A target band gap among crystals that contain germanium

Calculations with PBEsol in GPAW 26.7.0 are run on 9 crystals that contain germanium in turn. The aim is a band gap of 3.457 eV. The tolerance is 0.100 eV. PBE was used for an earlier relaxation of the crystal structures.

The search uses the known mean atomic mass of each candidate, given below.

| candidate | mean atomic mass (u) |
|---|---|
| Si3GeO8 (P2/m) | 23.74 |
| InGe2SbTe5 (Cm) | 113.32 |
| In2SiGeO7 (Cm) | 40.21 |
| Na2CuGe2O6 (P2_1/c) | 31.89 |
| NiPtSiGe (Pmc2_1) | 88.62 |
| SiGe2Pb (P3m1) | 95.14 |
| Si3Ge4Pb (Amm2) | 72.75 |
| Mg2TiGeO6 (R3) | 26.51 |
| PdIrGe (P4/nmm) | 123.76 |

Earlier results cover crystals that contain germanium. They show that a higher mean atomic mass mostly comes with a smaller band gap. The workflow uses this to pick candidates.

PdIrGe is calculated first. It gives 0.000 eV.

This result is too low. The next candidate therefore has a lower mean atomic mass. It is Na2CuGe2O6, with a mean atomic mass of 31.89 u. Its result is 0.908 eV.

Since the value is too low, the next crystal needs a lower mean atomic mass. Si3GeO8 has a mean atomic mass of 23.74 u. Its calculated value is 3.485 eV.

The target of 3.457 eV is met by this crystal. The search stops after three runs.